Locating the pressure at which KHgCl3 (cubic perovskite) attains a target mean nearest-neighbour distance

This study identifies, by calculation, the pressure required for the mean nearest-neighbour distance of KHgCl3 (cubic perovskite) to equal 2.853 Å within 0.002 Å. All runs use r2SCAN as implemented in GPAW. The settings considered here are limited to 0, 0.5, 1 and 2 GPa.

The first calculation, at 2 GPa, gives 2.806 Å. The present value is too low. Because pressure usually brings the atoms closer together, the appropriate next setting is 1 GPa, and this yields 2.828 Å.

A linear estimate from the two latest runs gives approximately -0.14 GPa. Running at the nearest available setting, 0 GPa, yields 2.854 Å. The result agrees with 2.853 Å to within the tolerance, so the search ends here, after three runs in total.

All calculations are summarised in the following table, in chronological order.

```
pressure (GPa)  mean nearest-neighbour distance (Å)
2                                             2.806
1                                             2.828
0                                             2.854
```